At which biaxial strain in the (001) plane does the mean nearest-neighbour distance of SiGe4Sn3 (P-43m) reach 2.5638 Å, within 0.0010 Å? This is answered with PBE calculations in GPAW 26.7.0. The available settings are -0.8, 0, +0.8 and +1.6 %. Runs at other values are not possible.

A first calculation at -0.8 % gives 2.5472 Å. Current value: too low. Because stretching a crystal usually moves its atoms apart, the search moves toward +0.8 %. Result: 2.5635 Å. Since this lies within the tolerance, the setting is accepted and the search ends.